The search covers 12 crystals that contain iron and looks for a transverse speed of sound of 1.8 km/s within 0.1 km/s. Each candidate is calculated in turn with EAM in LAMMPS 22 Jul 2025.

The following volumes per atom come from earlier calculations on the candidates.

| candidate | structure | volume per atom (Å³) |
|---|---|---|
| FePt2Mo | P4/mmm | 14.275 |
| Fe2CoPt | Cmmm | 11.919 |
| Fe3Ni2Pt | C2/m | 11.537 |
| TaFe2W | Heusler | 13.683 |
| Fe6CoPd | Amm2 | 11.937 |
| Fe3CoNiPt | P3m1 | 11.458 |
| FeCu | R-3m | 11.846 |
| FeCo | Cmmm | 11.352 |
| Fe3Co2Ni | P4/mmm | 11.424 |
| Fe5Ni4AgPt2 | Pmm2 | 12.210 |
| Fe3Co4Ni4Pt | Pmm2 | 11.335 |
| Fe3Co2Ni6Pd | Pm | 11.500 |

Among crystals that contain iron, earlier results show that a larger volume per atom mostly goes with a lower transverse speed of sound. This guides the choice of candidates.

The search starts with Fe3Co2Ni6Pd, whose transverse speed of sound comes out as 2.5 km/s. Next, with a larger volume per atom: TaFe2W (13.683 Å³), giving 2.4 km/s. This is too high, so the next candidate has a larger volume per atom: FePt2Mo, with 14.275 Å³. It gives 1.8 km/s. This crystal is the match, found after three runs.